Sought is a crystal among 8 crystals of four elements whose volume per atom is 27.78 Å³ (within 0.60 Å³). Candidates are calculated one after the other with PBEsol, using VASP.

The table below gives the known mean atomic mass of every candidate.

\begin{tabular}{lr}
\hline
candidate & mean atomic mass (u) \\
\hline
AlGaIn2O6 (Imm2) & 42 \\
TiNb2MoN4 (P2/m) & 48 \\
NaSb3H2O9 (P-1) & 36 \\
ScAl2In3N6 (Cm) & 44 \\
Rb2InAgF6 (Fm-3m) & 51 \\
AlIn4Sb2P3 (Cm) & 82 \\
Na2NbSbO6 (P4/mmm) & 36 \\
CsRbPb2Cl6 (Pmn2\_1) & 85 \\
\hline
\end{tabular}

For crystals of four elements, earlier results indicate that the volume per atom is mostly larger when the mean atomic mass is higher. This trend was applied when selecting candidates. For CsRbPb2Cl6, the first candidate, a volume per atom of 31.38 Å³ is calculated. Since the value is too high, a lower mean atomic mass is looked for. Rb2InAgF6 (51 u) is chosen and gives 17.62 Å³. Too low a value is found, so the search moves to a higher mean atomic mass. For AlIn4Sb2P3, with 82 u, 27.55 Å³ is obtained. This crystal matches the target of 27.78 Å³ within the tolerance and is taken as the result of the search.